Question: at which pressure does the density of AlB7N8 (Imm2) reach 2.474 g/cm³, within 0.020 g/cm³? Answered by calculations with PBE+D3(BJ) in VASP. Only the following settings are open for runs: 0, 2, 4 and 8 GPa.

Initial setting 0 GPa. Result: 2.350 g/cm³. The value is too low. Pressure raises the density, so the search moves to 2 GPa, which gives 2.479 g/cm³. The target was 2.474 g/cm³, and this result is within tolerance. Done.